## Finding the strain along [0001] under uniaxial stress that gives Si3Ge7 (R3m) a chosen minimum direct gap

At which strain along [0001] under uniaxial stress does the minimum direct gap of Si3Ge7 (R3m) reach 0.90 eV within 0.02 eV? Determined by calculations with HSE06 in VASP. Before these calculations, all structures were relaxed with PBE. The available settings are limited to 0, +1.5, +3 and +4.5 %.

Run 1 at 0 %: 1.09 eV. The first run used the extreme setting, and its value was too high, so only settings on one side remain. Next is +3 %, giving 0.90 eV. The search is complete after two runs, as this result lies within tolerance.